Screening of crystals of space group R3m that contain nitrogen for a chosen lattice parameter a

One at a time, 11 crystals of space group R3m that contain nitrogen are calculated with rev-vdW-DF2 in VASP 6.6.1 until one gives a lattice parameter a of 3.6130 Å within 0.0200 Å. Below, the candidates are listed with their known mean atomic mass.

```
candidate,mean atomic mass (u)
RuPbN2,84.1
LaAgNCl,74.1
Al2Ga3As2N3,45.5
AgSbNCl,69.8
ScAuIN,95.7
ZnSnN2,53.0
BAsN2,28.4
TiWCN,64.4
Al2Ga3P2N3,36.7
Al2Ga3Sb2N3,54.9
AlCuBrN,46.1
```

Earlier results for crystals of space group R3m that contain nitrogen indicate that those with a higher mean atomic mass mostly have a larger lattice parameter a, which is used to guide the search.

The calculation for Al2Ga3Sb2N3 comes first and returns 3.1698 Å. Next is RuPbN2, whose mean atomic mass of 84.1 u is higher. Its result is 3.2684 Å. A higher mean atomic mass is needed, and ScAuIN (95.7 u) is calculated next, returning 3.6251 Å. This identifies the crystal sought, which concludes the search.